We looked for the biaxial strain in the (010) plane that brings the density of Gd3RuO7 (Cmcm) to 7.792 g/cm³, with a tolerance of 0.010 g/cm³, using PET-OMat-S in UPET. The runs were limited to -2.25, -1.5, -0.75 and 0 %, so no other settings were available to us.

We started at -1.5 % and got 7.855 g/cm³. So far the value is too high. We know that stretching a crystal usually lowers its density, so the next step was 0 %, which gave 7.724 g/cm³. The linear estimate from the last two runs is about -0.78 %. We used -0.75 %, the nearest available setting, which gives 7.790 g/cm³. This meets the target of 7.792 g/cm³ within the tolerance, which ends the search.